## Selecting from crystals that contain indium by band gap

We searched 14 crystals that contain indium for one with a band gap of 1.41 eV, within 0.09 eV. Each candidate was calculated in turn with MN12-SX in VASP. All structures were first relaxed with r2SCAN.

The mean atomic mass of each candidate is known and given in the table.

```
candidate,structure,mean atomic mass (u)
YSc2InN4,P4mm,43.7
Sc2GaIn2N5,R-3m,45.9
Ga3InP4,Pm-3m,56.0
HfInAu,half-Heusler,163.4
Sc2AlInN4,P4mm,36.0
Al2Ga2InP5,Imm2,46.3
ZrInAu,half-Heusler,134.3
GaInBiAs,P-4m2,117.1
InP,rock salt,72.9
Al2Ga2InAs5,Imm2,68.3
GaIn3P4,Pm-3m,67.3
YSc2In2N5,R3m,47.8
YSc2In2N5,R-3m,47.8
GaInP2,P4/mmm,61.6
```

Earlier results for crystals that contain indium show that those with a higher mean atomic mass mostly have a smaller band gap. We used this to guide the choice.

For YSc2In2N5 (R3m), the first candidate, the band gap is 2.33 eV.

The result exceeds the target. Al2Ga2InAs5, with its higher mean atomic mass of 68.3 u, gives 1.37 eV.

The result is within the tolerance, so the search ends with this crystal after two runs.